Volume per atom of HfTi2WSi4 (Pm) as a function of strain along [100] under uniaxial stress

At which strain along [100] under uniaxial stress does HfTi2WSi4 (Pm) attain a volume per atom of 14.88 Å³, to within 0.01 Å³? This was determined from PBEsol calculations performed with GPAW 26.7.0. Calculations are available only at the following settings: -0.8, 0, +0.8 and +1.6 %.

An initial calculation at 0 % yields 14.93 Å³.

It is known that stretching a crystal usually gives it more volume. As the value so far was too high, the search moved to −0.8 %, where the result was 14.88 Å³.

This lies within the tolerance of the target value, and the search therefore stops here.